# On the biaxial strain in the (111) plane required for a given minimum direct gap of CdSe (zinc blende)

The aim is to find the biaxial strain in the (111) plane at which the minimum direct gap of CdSe (zinc blende) equals 0.906 eV, within a tolerance of 0.009 eV. The calculations use rSCAN in GPAW. The structures used here are those obtained from a previous relaxation with PBEsol. The set of settings at which calculations were possible is limited to 0, +0.8, +1.6 and +2.4 %.

The search begins at 0 %, where the value obtained is 1.027 eV. A value that is too high at an extreme setting leaves only one direction open. Accordingly, +1.6 % was examined next, and it gave 0.902 eV. This lies within the tolerance around the target of 0.906 eV, and the search ends after two runs. The runs, when interpolated, suggest that the value would equal 0.906 eV exactly at about +1.549 %.